The question was at which strain along [0001] under uniaxial stress the volume per atom of GeC (R-3m) reached 13.030 Å³, within 0.020 Å³. It was answered with GFN1-xTB calculations in tblite. Runs were available for -1.2, 0, +1.2 and +2.4 %, and only for these.

Starting at 0 %, the calculation returned 12.920 Å³. +1.2 % was run next and gave 13.022 Å³. It lay on the side indicated by physics, since stretching a crystal usually gives it more volume and the value so far had been too low. With this the target of 13.030 Å³ was met within the tolerance, and the search stopped.